Among 8 elemental crystals, the aim is to find one with a maximum atomic spin moment of 0.869 μB, within 0.050 μB. The maximum atomic spin moment is calculated with r2SCAN in the unnamed plane-wave code, one candidate at a time.

Earlier calculations give the density of states near the Fermi level of each candidate. The values are listed below.

| candidate | structure | DOS within 0.2 eV of the Fermi level (states/eV per atom) |
|---|---|---|
| Co | Fd-3m | 0.78 |
| Co | bcc | 0.94 |
| Ni | Fd-3m | 1.17 |
| Ni | R-3m | 1.07 |
| Co | fcc | 0.64 |
| Ir | bcc | 1.07 |
| Fe | bcc | 0.74 |
| Rh | Fd-3m | 1.43 |

For elemental crystals, the maximum atomic spin moment has mostly decreased as the density of states near the Fermi level increased in earlier results. The choice of the next candidate follows this pattern.

1. For the first candidate, Co (Fd-3m), the maximum atomic spin moment is 2.018 μB.
2. This result is too high. A crystal with a higher density of states near the Fermi level is taken next. This is Ni (Fd-3m), with a density of states near the Fermi level of 1.17 states/eV per atom, and it gives 0.886 μB.

With this result the sought crystal is found. The search is complete.